The density of Ge (diamond) as a function of pressure

Our task is to find the pressure that brings the density of Ge (diamond) to 5.57 g/cm³, within 0.01 g/cm³. Each trial is a calculation with PBEsol, run in VASP. Not every setting can be computed. The runs are limited to 0, 1, 2 and 4 GPa.

We start at 0 GPa. The result is 5.29 g/cm³. Here the result is too low. Since pressure raises the density, we can tell where to look rather than guess. The next run uses 2 GPa, and it yields 5.44 g/cm³. A linear estimate from the last two runs puts the target at about 3.7 GPa. The closest setting we can use is 4 GPa, and it gives 5.57 g/cm³. We are now within the tolerance, and the search is complete.